The target is a basal-plane lattice thermal conductivity at 300 K of 95.6 W/(m K) for B (R-3m), to within 0.9 W/(m K). Runs with PBEsol in GPAW 26.7.0 at different values of the pressure are used to locate it. We were able to run the calculations at 0, 2.5, 5, 7.5 and 10 GPa, and at no other settings.

We begin at 0 GPa, which yields 86.8 W/(m K). With the first run at the extreme setting and its value too low, there is no room to move outward. The search proceeds with 2.5 GPa and obtains 91.1 W/(m K). Drawing a straight line through the two most recent points gives roughly 5.1 GPa for the target. The closest setting we can use is 5 GPa, and it yields 96.0 W/(m K). This lies within the tolerance, which completes the search.